**Finding a target band gap among crystals of space group P3_221**

Goal: a band gap of 1.156 eV, to within 0.200 eV. The candidates are 8 crystals of space group P3_221. PBE0@PBE calculations in GPAW 26.7.0 are run for one at a time. Structure relaxation was done separately, with PBEsol. Known beforehand is the mean atomic mass of each candidate:

```
candidate  mean atomic mass (u)
AlBiO4                     50.0
SiO2                       20.0
HgTe                      164.1
AlSbO4                     35.5
SnO2                       50.2
AlAsO4                     27.7
AlPO4                      20.3
AlNO4                      17.5
```

The choice is guided by earlier results. In crystals of space group P3_221, a higher mean atomic mass mostly comes with a smaller band gap.

First up: AlPO4, with a band gap of 8.386 eV. Above target, so the search turns to a higher mean atomic mass. HgTe has 164.1 u and gives 1.243 eV. This is within the tolerance. It is the crystal we were looking for.